**Searching among tin-doped crystals that contain nitrogen for a given substitution energy**

Here we search 11 tin-doped crystals that contain nitrogen for a substitution energy of 5.947 eV, allowing 0.100 eV either way. Every calculation is a SevenNet-l3i5 run in SevenNet, made for one candidate before moving on.

For each candidate the distance to the site's neighbours has been calculated before, and the values are listed in the table.

```
candidate,crystal structure,defect,mean distance to neighbours (Å)
ZrHfTiN3,P3m1,"Sn-doped, +3% biaxial strain in the (0001) plane, cell of 24 atoms",2.2614
Hf2TiN3,I4/mmm,"Sn-doped, cell of 30 atoms",2.3664
AlN,wurtzite,"Sn-doped, cell of 48 atoms",2.0928
Al3Ga2InN6,P3m1,"Sn-doped, cell of 36 atoms",2.1124
InAlN2,I-42d,"Sn-doped, cell of 32 atoms",2.1736
TiNb3N4,P-6m2,"Sn-doped, cell of 32 atoms",2.3047
HfTi3C2N2,P4/mmm,"Sn-doped, cell of 32 atoms",2.2697
Hf2TiCN2,P-3m1,"Sn-doped, cell of 24 atoms",2.2603
AlGa5PN5,R3,"Sn-doped, cell of 24 atoms",2.2276
Si3Ge3N8,Pm,"Sn-doped, cell of 28 atoms",2.0048
Al5GaN6,Cm,"Sn-doped, cell of 24 atoms",2.1604
```

Previous results for tin-doped crystals that contain nitrogen suggest that a larger distance to the site's neighbours generally accompanies a higher substitution energy. The choice of candidate is guided by this.

Take Sn-doped Al5GaN6 first. Its calculated substitution energy is 4.609 eV. The target has not been reached, and so the next choice is Sn-doped AlGa5PN5, with a larger distance to the site's neighbours (2.2276 Å). This gives 2.033 eV. The result for Sn-doped AlGa5PN5 moved away from the target, against the rule of thumb, so the distance to the site's neighbours is not all that counts. The search goes on. To bring the value up, we move to Sn-doped Hf2TiN3, whose distance to the site's neighbours of 2.3664 Å is larger. Its result is 5.979 eV. This is the crystal that meets the target of 5.947 eV, and we stop after three runs.